# Picking a crystal with a given ionisation energy from films with (0001) faces

The question here is which of 13 films with (0001) faces has an ionisation energy of 6.134 eV, within 0.100 eV. We calculate the ionisation energy for one candidate at a time with PBEsol in VASP 6.6.1. Before these calculations, all structures were relaxed with PBE. Here is the band gap of each candidate, taken from earlier calculations.

| candidate | crystal structure | film | band gap (eV) |
|---|---|---|---|
| LiTaO3(0001) | R-3 | 19.3 Å | 4.424 |
| Ge5S4O6(0001) | – | 10 Å, S at the surface | 1.106 |
| Sn3N4(0001) | P6_3/m | 3.5 Å | 1.133 |
| Al2O3(0001) | R-3c | 8.7 Å | 4.721 |
| Li3Bi(0001) | P6_3/mmc | 8.5 Å | 0.933 |
| Rh2S3(0001) | R-3c | 10.6 Å | 0.349 |
| SnO2(0001) | P3_221 | 8.5 Å | 1.743 |
| ScAl2N3(0001) | P-3m1 | 12.7 Å | 2.702 |
| Sc2O3(0001) | R-3c | 4.8 Å | 2.518 |
| SiO2(0001) | P3_221 | 7.4 Å | 3.473 |
| LaCl3(0001) | P6_3/m | 8.8 Å | 3.705 |
| ScInO3(0001) | R-3 | 19.4 Å | 2.744 |
| Y2O3(0001) | R-3c | 7.6 Å | 2.716 |

The choice is guided by a trend seen in earlier results for films with (0001) faces: the ones with a larger band gap mostly have a higher ionisation energy.

The first candidate, Y2O3(0001), gives 4.010 eV.

The result is below the target, so we move to a larger band gap and try LiTaO3(0001), at 4.424 eV. It gives 6.763 eV.

Drawing a straight line through the last two points, the target should be near a band gap of 4.034 eV. We take LaCl3(0001) (3.705 eV), the nearest one left, and get 7.201 eV.

The result for LaCl3(0001) went the wrong way, so the band gap alone does not decide it. We continue with the search. To bring the value down, we choose a crystal with a smaller band gap, namely ScInO3(0001) (2.744 eV). The result is 6.128 eV.

This crystal meets the target of 6.134 eV within the tolerance, and the search ends.